**Worked example: choosing among crystals that contain gallium by elastic constant C11**

We want to find, among 13 crystals that contain gallium, a crystal with an elastic constant C11 of 304.3 GPa, allowing 9.0 GPa either way. The elastic constant C11 is calculated one candidate after another with SevenNet-0+D3(BJ) in SevenNet.

From earlier calculations we have the formation energy for each candidate. These values are shown below.

```json
[
  {"candidate": "Ga2InBiO6", "structure": "P-3m1", "formation energy (eV/atom)": -1.68},
  {"candidate": "YAl2GaN4", "structure": "P-42m", "formation energy (eV/atom)": -1.14},
  {"candidate": "AlGa4As5", "structure": "R3m", "formation energy (eV/atom)": -0.34},
  {"candidate": "AlGa3In2Sb6", "structure": "P3m1", "formation energy (eV/atom)": -0.06},
  {"candidate": "Al2Ga2SbAs3", "structure": "R3m", "formation energy (eV/atom)": -0.28},
  {"candidate": "GaInS2", "structure": "P6_3mc", "formation energy (eV/atom)": -0.64},
  {"candidate": "YScGaN3", "structure": "P3m1", "formation energy (eV/atom)": -1.33},
  {"candidate": "LuGa2InO6", "structure": "P-3m1", "formation energy (eV/atom)": -2.36},
  {"candidate": "ScGa2InO6", "structure": "R3", "formation energy (eV/atom)": -2.28},
  {"candidate": "Ga2SeS", "structure": "P-6m2", "formation energy (eV/atom)": -0.64},
  {"candidate": "Y2AlGaO6", "structure": "R3", "formation energy (eV/atom)": -3.11},
  {"candidate": "Ga7InSe7S", "structure": "P3m1", "formation energy (eV/atom)": -0.58},
  {"candidate": "Ga5In2N7", "structure": "I-4m2", "formation energy (eV/atom)": -0.41}
]
```

For crystals that contain gallium, earlier results indicate that formation energy and elastic constant C11 mostly run against each other. A higher formation energy tends to mean a smaller value of elastic constant C11, and we let this steer the search.

We start with Al2Ga2SbAs3, for which the calculation gives 94.7 GPa.

Since the result is too low, we choose ScGa2InO6, whose formation energy of -2.28 eV/atom is lower. The calculation gives 302.0 GPa.

We have therefore found the crystal we were looking for, after two runs in total.